This section describes a search for the isotropic strain that brings the volume per atom of CdTe (rock salt) to 25.87 Å³, within 0.10 Å³. All runs use PBEsol in the unnamed code. The set of admissible settings is restricted to -2.95, -2.3, -1.43 and 0 %.

The first run, at -2.95 %, gives 24.69 Å³. With the value too low, the relation that a stretched lattice has more volume per atom determines the side on which to continue. The run at -1.43 % returns 25.86 Å³. This value agrees with the target of 25.87 Å³ within the tolerance, so no further run is required.